## GaIn4AsP4 (Cm): finding the biaxial strain in the (001) plane that gives the wanted mean nearest-neighbour distance

At what biaxial strain in the (001) plane does the mean nearest-neighbour distance of GaIn4AsP4 (Cm) reach 2.507 Å, within 0.002 Å? We answer this with SevenNet-l3i5 calculations in SevenNet. Keep the available settings in mind. They are -2, -1, 0, +1 and +2 %, and nothing in between.

The first try is at 0 %, and it gives 2.518 Å.

The last value was too high. Since stretching a crystal usually moves its atoms apart, the right move is toward -1 %. The result there is 2.508 Å. Good, that is within the tolerance. No more runs are needed.